## Matching of a target effective electron mass within a set of crystals with the half-Heusler structure

An effective electron mass of 2.359 mₑ, within 0.070 mₑ, is sought among 8 crystals with the half-Heusler structure. For this purpose, the candidates are calculated individually with ABINIT at the PBEsol level. Earlier calculations provide the band gap of every candidate, as summarised in the table below.

```
candidate  band gap (eV)
ZrCoAs               1.2
HfNiGe               0.6
HfPtGe               1.2
ZrPtGe               1.2
TiCoAs               1.4
TiCoSb               1.1
HfNiSi               0.7
TiCoBi               0.9
```

In earlier results for crystals with the half-Heusler structure, the band gap and the effective electron mass mostly increase together. This relation, limited to crystals with the half-Heusler structure, served as a guide in the search. The first candidate is TiCoBi, for which an effective electron mass of 2.077 mₑ is obtained. A crystal with a larger band gap is required because the result lies below the target. TiCoSb, with a band gap of 1.1 eV, is calculated next and gives 2.084 mₑ. Since the value is too low, the search moves to a larger band gap. For ZrCoAs, with 1.2 eV, 2.322 mₑ is obtained. This crystal is thus the one sought, and no further candidates were calculated. In total, three runs were made.